**Selection of a crystal from crystals of space group P2/c that contain oxygen for a set minimum direct gap**

A search was made among 9 crystals of space group P2/c that contain oxygen for a minimum direct gap of 6.4 eV, within 0.1 eV, with each candidate calculated in turn using HSE06@PBE in GPAW 26.7.0. Structural relaxation had been carried out separately, with r2SCAN, prior to these calculations. The mean atomic mass of each candidate was already known and is listed in the following table.

```
candidate  mean atomic mass (u)
Na3BiO4                   42.74
TaInO4                    59.96
ZnTeO4                    42.83
LuTaO4                    69.99
AlAgMo2O8                 37.90
WGeO4                     53.41
AlAgW2O8                  52.54
LaTaO4                    63.98
TaAlO4                    45.32
```

For crystals of space group P2/c that contain oxygen, previous results indicated that the mean atomic mass and the minimum direct gap mostly rose together, those with a higher mean atomic mass having a larger minimum direct gap. This informed the selection.

1. The search began with Na3BiO4, which gave a minimum direct gap of 2.7 eV.
2. To raise the result, a candidate with a higher mean atomic mass was selected, namely LuTaO4 (69.99 u). It gave 6.4 eV.

This crystal satisfied the requirement of 6.4 eV, and the search closed after two runs.